## Finding the biaxial strain in the (0001) plane that gives ZnS (P6_3mc) a chosen mean nearest-neighbour distance

Which biaxial strain in the (0001) plane gives ZnS (P6_3mc) a mean nearest-neighbour distance of 2.3368 Å? We accept any result within 0.0010 Å. To find out, we run PBE calculations in VASP 6.6.1. Only the following settings can be chosen for a run: -1.6, -0.8, 0, +0.8 and +1.6 %.

Our starting point is 0 %. There the calculation gives 2.3576 Å.

The current value is too high. Here the physics helps, since stretching a crystal usually moves its atoms apart. The next setting is therefore -0.8 %. It gives 2.3471 Å.

Draw a straight line through the last two runs. It reaches the target at about -1.58 %. The nearest available setting is -1.6 %, which gives 2.3369 Å.

The result is close enough to the target of 2.3368 Å. We can stop the search now.